## On the strain along [001] under uniaxial stress required for a given phonon-limited electron mobility at 300 K of CdSe (zinc blende)

The aim is to find the strain along [001] under uniaxial stress at which the phonon-limited electron mobility at 300 K of CdSe (zinc blende) equals 750.1 cm²/(V s), within a tolerance of 0.4 cm²/(V s). The calculations use PBEsol in Quantum ESPRESSO. The mobility also draws on other calculations: HSE06 bands from VASP, and GGA electron–phonon couplings from Quantum ESPRESSO. The set of settings at which calculations were possible is limited to -2.4, -1.6, -0.8 and 0 %.

The first calculation, at 0 %, gives 749.1 cm²/(V s). A value that is too low at an extreme setting leaves only one direction open. Accordingly, −1.6 % was examined next, and it gave 756.2 cm²/(V s).

Since the results at −1.6 % and 0 % bracket the target, a run is made at −0.8 %, which lies between them. The value obtained is 751.0 cm²/(V s). No available setting meets the target. The target of 750.1 cm²/(V s) lies between the results for the neighbouring settings −0.8 % and 0 %, yet neither result falls within the tolerance. The closer of the two is −0.8 %, with 751.0 cm²/(V s). Linear interpolation between them reaches the target at approximately −0.42 %.